We search 10 crystals of space group R32 for a maximum zone-centre phonon frequency without LO shift of 560.4 cm⁻¹, within 20.0 cm⁻¹, calculating one candidate at a time with r2SCAN in the unnamed plane-wave code. Known from earlier work, the volume per atom of each candidate is shown below.

\begin{tabular}{lr}
\hline
candidate & volume per atom (Å³) \\
\hline
Au5Sn & 18.386 \\
ZrAl2PbO6 & 10.464 \\
YInO3 & 13.707 \\
Nb3W5 & 16.886 \\
YGaO3 & 12.031 \\
CrBiO3 & 12.847 \\
AlInO3 & 10.540 \\
Ag5Sn & 18.231 \\
YTlO3 & 14.594 \\
YAlO3 & 11.370 \\
\hline
\end{tabular}

Previous work on crystals of space group R32 shows that their volumes per atom and maximum zone-centre phonon frequencies without LO shift mostly move in opposite directions, which guides the selection. Starting with CrBiO3, we obtain a maximum zone-centre phonon frequency without LO shift of 618.5 cm⁻¹. Since the value exceeds the target, YInO3 follows, with a larger volume per atom of 13.707 Å³. It yields 592.6 cm⁻¹. Based on a straight line through the last two values, the target lies at a volume per atom of approximately 14.776 Å³. The closest candidate not yet calculated is YTlO3, at 14.594 Å³, and its result is 557.2 cm⁻¹. This crystal is therefore the one sought, and the search ends after three runs.